Which of these 11 crystals that contain mercury has an effective electron mass of 0.24 mₑ? We accept anything within 0.01 mₑ and check candidates one by one with PBEsol calculations in ABINIT 10.8.3. From earlier calculations, we already know the band gap of each candidate:

```
candidate,structure,band gap (eV)
Ga2HgS4,I-4,1.60
Zn3HgSeS3,P3m1,0.78
Zn3HgSe2S2,P3m1,0.69
Mg3HgTe3Se,R3m,0.79
Zn2HgSe2S,I-4m2,0.37
Al2HgS4,I-4,2.14
MgHgS2,P-4m2,1.07
Zn2HgTe3,I-4m2,0.39
AlGaHgS4,P2,1.84
Zn2HgS3,R3m,0.68
AlGaHgS4,I-4,1.77
```

For crystals that contain mercury, earlier results suggest that a larger band gap mostly goes with a larger effective electron mass. That tells us which candidate to try.

First up is Zn3HgSe2S2, with an effective electron mass of 0.08 mₑ.

As the result falls short of the target, Al2HgS4, with a larger band gap of 2.14 eV, is calculated next and gives 0.24 mₑ.

That matches the target of 0.24 mₑ, and we can stop after two runs.